We look for the strain along [1-100] under uniaxial stress at which WMoS4 (R3m) has a transverse strain of −0.33 %, within 0.03 %. The runs use PBE+D3(BJ) in VASP. The available settings are -1.5, -0.75, +0.75 and +1.5 %. No other settings can be run.

First run: −0.75 %, giving 0.16 %.

So far the result is too high. We know that a crystal that is stretched in one direction usually shrinks across it. This points to +1.5 %, which gives −0.31 %.

The result meets the tolerance. We stop here.